Shortest interatomic distance of Ti3SiC2 (P6_3/mmc) as a function of pressure

We look for the pressure at which Ti3SiC2 (P6_3/mmc) has a shortest interatomic distance of 2.078 Å. A deviation of up to 0.001 Å is accepted. Each run is a PBE calculation with the unnamed code. Only the settings -2, -1, 0, 0.3, 0.7, 1.5, 3, 5, 7.5 and 10 GPa are available for runs.

Starting point: 7.5 GPa. This gives 2.073 Å. So far the result is too low. From physics, pressure usually brings the atoms closer together. The next setting is chosen on the side this points to. 0.7 GPa gives 2.090 Å. From a linear estimate, the target lies at about 5.50 GPa. We pick 5 GPa, the nearest available setting, and get 2.079 Å. This value is close enough to the target of 2.078 Å. The search took three runs.

Here is the full list of runs. The order is the order in which they were made.

```
pressure (GPa),shortest distance (Å)
7.5,2.073
0.7,2.090
5,2.079
```